For MgZnTe2 (P3m1), the biaxial strain in the (0001) plane is sought at which the in-plane stress comes to 0.614 GPa, with a tolerance of 0.100 GPa. Each run is a PBE+D3(BJ) calculation in SIESTA. Calculations are available only at -1.6, -0.8, +0.8 and +1.6 %.

The initial run is made at -1.6 % and gives -1.206 GPa. It is known that more stretching needs more tensile stress. Given a result that is too low, the search continued with -0.8 %, which gave -0.507 GPa. A straight line through the last two runs reaches the target at about +0.48 %. The nearest available setting is +0.8 %, which gives 0.628 GPa. At +0.8 %, the value is 0.628 GPa, within the tolerance of the target. This completes the search after three runs.